Among 15 crystals of space group R-3m, a crystal with a mean nearest-neighbour distance of 2.2976 Å (tolerance 0.0400 Å) is sought. Candidates are calculated one after the other with PBE using SIESTA 5.4.2. Each candidate is listed with its mean atomic mass, which is known beforehand.

| candidate | mean atomic mass (u) |
|---|---|
| ScCuF4 | 30.7 |
| Sr2N | 63.1 |
| LiBiS2 | 70.0 |
| Pb4TeSe3 | 149.2 |
| Mg3In2 | 60.5 |
| ZnGeN2 | 41.5 |
| ZrNbC2 | 52.0 |
| ZrTiN2 | 41.8 |
| AlIn | 70.9 |
| In2Fe3 | 79.4 |
| NiRu | 79.9 |
| NbRu | 97.0 |
| AgBiS2 | 95.2 |
| NiCu | 61.1 |
| MgGeN2 | 31.2 |

The choice is guided by earlier results for crystals of space group R-3m, in which the mean nearest-neighbour distance is mostly larger where the mean atomic mass is higher.

The first candidate is In2Fe3, and its mean nearest-neighbour distance comes out as 2.5854 Å.

Too high a value calls for a lower mean atomic mass, and Mg3In2, with 60.5 u, is calculated next, yielding 3.0607 Å.

Contrary to the rule of thumb, the result for Mg3In2 moved away from the target. The mean atomic mass is therefore not a sufficient guide, and the search is continued. As the value lies above the target, MgGeN2 is selected, having a lower mean atomic mass of 31.2 u. It gives 2.1191 Å.

A straight line through the last two results puts the target at a mean atomic mass of about 36.8 u. Of the candidates left, ZnGeN2 comes nearest, at 41.5 u. It gives 2.1141 Å.

For ZnGeN2, the rule of thumb fails, as the result departs from the target. Other factors besides the mean atomic mass must play a part, and the search proceeds. Since the result is too low, a higher mean atomic mass is required. The candidate ZrNbC2 (52.0 u) gives 2.2804 Å.

This is the crystal that was sought, and the search ends after five runs.